The Debye temperature of crystals of space group P1 that contain selenium compared with a target value

Sought: a crystal among 9 crystals of space group P1 that contain selenium whose Debye temperature is 181 K, within 4 K. The Debye temperature is obtained with PET-MAD-S 1.6 in UPET 0.3.1, for one candidate at a time.

The mean nearest-neighbour distance of each candidate, known from earlier calculations, is listed in the following table.

| candidate | mean nearest-neighbour distance (Å) |
|---|---|
| ZnCu2GeTeSe3 | 2.4326 |
| CdCu2SnSe2S2 | 2.3756 |
| Si3SnSe7S | 2.2722 |
| Zn3Cd3Te4SeS | 2.5744 |
| SiGeSeS3 | 2.1785 |
| AlGaCu2SeS3 | 2.2946 |
| Si2Sn2Se7S | 2.2915 |
| CdHg4Te4Se | 2.7643 |
| Ba2SeS3 | 2.5216 |

In the earlier results for crystals of space group P1 that contain selenium, the Debye temperature was mostly lower for crystals whose mean nearest-neighbour distance is larger. This trend guided the order in which candidates were examined.

CdCu2SnSe2S2 is calculated first. A Debye temperature of 243 K is obtained.

Since the value is too high, a candidate with a larger mean nearest-neighbour distance is chosen. Zn3Cd3Te4SeS (2.5744 Å) gives 199 K.

A crystal with a larger mean nearest-neighbour distance is required, as the last value is too high. CdHg4Te4Se, whose mean nearest-neighbour distance is 2.7643 Å, yields 133 K.

The search is concluded without a match. From the results obtained and the rule used to guide the search, the wanted crystal is expected to have a mean nearest-neighbour distance between 2.5744 Å and 2.7643 Å, but none of the untried candidates falls within this interval. The closest value found was that of Zn3Cd3Te4SeS, 199 K.